Which of 12 crystals of four elements has an effective hole mass of 0.30 mₑ, within 0.03 mₑ? I worked through them one at a time with LAK calculations in VASP. All geometries had been relaxed with PBEsol before I ran these calculations.

For each candidate, the band gap is known from earlier calculations and is shown below.

```
candidate,band gap (eV)
MgGePN (P3m1),2.0
Al5SbAs2P2 (R3m),0.8
Y2ScAlN4 (C2/m),0.9
TiSnPb2O6 (Pmm2),3.0
AlGaBP3 (P3m1),1.6
LiLu4InS8 (F-43m),1.7
Cs2Pt3Se2S2 (Fmm2),1.7
CsSnBrCl2 (P4/mmm),0.7
NaAg2PS4 (I-42m),2.4
Si5Ge5PbC (Cm),0.3
Zn3Be3Se5S (P3m1),3.2
Zn3Cd3Se5S (P3m1),1.6
```

For crystals of four elements, earlier results show that those with a larger band gap mostly have a larger effective hole mass, so I used that to guide the choice.

I began with MgGePN. Its effective hole mass comes out at 0.40 mₑ. Since the value is too high, the next choice is LiLu4InS8, whose band gap is smaller at 1.7 eV. The result is 0.62 mₑ. That result for LiLu4InS8 goes against the trend, so the band gap alone doesn't decide it. I continued from this point. Since the value is too high, the next choice is CsSnBrCl2, whose band gap is smaller at 0.7 eV. The result is 0.08 mₑ. Linearly, the last two results point to a band gap of about 1.1 eV. The nearest remaining crystal is Y2ScAlN4 with 0.9 eV. It comes out at 0.46 mₑ. The straight line through the last two points hits the target around a band gap of 0.8 eV. Al5SbAs2P2 is closest among the rest, with 0.8 eV, and gives 0.30 mₑ. This is the one, and the search ends here.